Which of 12 crystals that contain manganese has a density of 17.8 g/cm³, within 0.2 g/cm³? The search answers this by calculating one candidate at a time with rev-vdW-DF2 in VASP 6.6.1. The following table gives the mean atomic mass of each candidate, known beforehand.

```
candidate,mean atomic mass (u)
MnBi2Te2Se2 (R3m),126.6
MnSn (P2_13),86.8
MnGe3Se3S (Pm),67.7
MnCl2 (CdI2 type),41.9
Mn2TeSeS2 (P2/m),63.4
MnPSe3 (R-3),64.6
MnCuTeSe (Pmm2),81.3
Sc2MnGeTe5 (P3m1),95.1
MnSnN2 (P3m1),50.4
MnPt3 (Cu3Au type),160.0
MnGe (P2_13),63.8
Li2Mn3F8 (R-3m),25.4
```

For crystals that contain manganese, earlier results link mean atomic mass and density. A higher value of one mostly comes with a higher value of the other. The choice of candidates follows this.

1. The first run is for Sc2MnGeTe5. It gives 5.7 g/cm³.
2. The result is too low. So the search turns to a higher mean atomic mass. The choice is MnPt3, at 160.0 u. Its result is 17.9 g/cm³.

The tolerance is met. The search ends after two runs.